To find which of 10 crystals that contain phosphorus has an effective electron mass of 0.8 mₑ within 0.1 mₑ, candidates are calculated singly with r2SCAN in the unnamed code.

Earlier calculations provide the minimum direct gap of all candidates. They are listed here.

| candidate | structure | minimum direct gap (eV) |
|---|---|---|
| AlGaP2S8 | C2 | 2.7 |
| AlInB2P4 | Amm2 | 0.7 |
| Mg3P2 | Ia-3 | 2.0 |
| Al5As2P2N | R3m | 0.4 |
| AlGa4Sb3AsP | Cm | 0.8 |
| Al3In2As2P3 | R3m | 1.5 |
| Al3Ga3AsP5 | P3m1 | 1.8 |
| AlGaSbP | P3m1 | 0.7 |
| In2AsP | I-42d | 0.5 |
| Ga3CuP2Se2 | P-4m2 | 0.8 |

Earlier data on crystals that contain phosphorus show that the effective electron mass is mostly larger where the minimum direct gap is larger. This holds for crystals that contain phosphorus and directs the search.

The search starts with Al3In2As2P3, which gives 0.4 mₑ.

Too low, so the search moves to a larger minimum direct gap. AlGaP2S8, with 2.7 eV, gives 0.8 mₑ.

This is the crystal that was looked for, and the search ends.